We look for the strain along [010] under uniaxial stress that brings the volume per atom of PH20C20S12O4F6 (P-1) to 11.74 Å³ within 0.01 Å³, using r2SCAN+D3(BJ) in the unnamed code. Only -1.5, -0.75, 0, +0.75 and +1.5 % are available as settings for the runs.

We start at 0 % and obtain 11.69 Å³.

The current result is too low. We use the fact that stretching a crystal usually gives it more volume and choose +0.75 % as the next setting. This run gives 11.74 Å³.

The result meets the target 11.74 Å³ within the tolerance, and we stop here after two runs.